Tuning the volume per atom of HfTi3O8 (P2) by strain along [001] under uniaxial stress

The volume per atom of HfTi3O8 (P2) should come to 10.54 Å³, within 0.01 Å³. The strain along [001] under uniaxial stress that achieves this is sought with PBEsol in VASP. At -2, -1, 0, +1 and +2 % a run is possible, and at no other setting.

Run one: 0 %, giving 10.62 Å³. Current value: too high. It is known that stretching a crystal usually gives it more volume. Accordingly, −2 % comes next and gives 10.55 Å³. That is within the tolerance of the target, so the search ends.